# Screening crystals of space group P3m1 for a target Fermi velocity

We search 8 crystals of space group P3m1 for one with a Fermi velocity of 3.1 ×10⁵ m/s to within 0.1 ×10⁵ m/s, computing each candidate in turn with PBEsol in the unnamed code. The table lists the volume per atom for every candidate, taken from previous calculations.

\begin{tabular}{lr}
\hline
candidate & volume per atom (Å³) \\
\hline
AlCuIr & 13.39 \\
HfNbSi & 18.51 \\
Ti2AlRu & 15.41 \\
ZrNbSi & 18.84 \\
GaAgTe2 & 26.37 \\
TaMoCO & 10.70 \\
AuPdSiSb & 19.16 \\
TiNbSi & 16.76 \\
\hline
\end{tabular}

Among crystals of space group P3m1, previous calculations indicate that those with a larger volume per atom tend to have a higher Fermi velocity. The search uses this trend.

First, HfNbSi is calculated, yielding 4.5 ×10⁵ m/s. Too high: the next candidate needs a smaller volume per atom. Ti2AlRu, at 15.41 Å³, yields 2.6 ×10⁵ m/s. A straight line through the last two results puts the target at a volume per atom of about 16.23 Å³. Of the remaining candidates, TiNbSi comes nearest (16.76 Å³) and gives 3.8 ×10⁵ m/s. No remaining candidate has a volume per atom in the expected range of 15.41 Å³ to 16.76 Å³, a range that follows from the results and the search rule together. The search therefore stops after three runs. The closest result is 2.6 ×10⁵ m/s, for Ti2AlRu.